# Lattice parameter a of NaZnSb (P4/nmm) as a function of pressure

The task for NaZnSb (P4/nmm) is to find the pressure that brings its lattice parameter a to 4.3607 Å, within 0.0050 Å, using PBEsol calculations in the unnamed plane-wave code. We can run at 0, 1, 2 and 3 GPa, with nothing in between.

Starting point 0 GPa yields 4.3941 Å. Result too high at this point. It is known that pressure usually shortens the lattice parameters. Following that, 2 GPa was tried and gave 4.3283 Å. A straight line through the last two runs reaches the target near 1.0 GPa. The nearest available setting is 1 GPa, which gives 4.3589 Å. That is within tolerance, so the search stops here.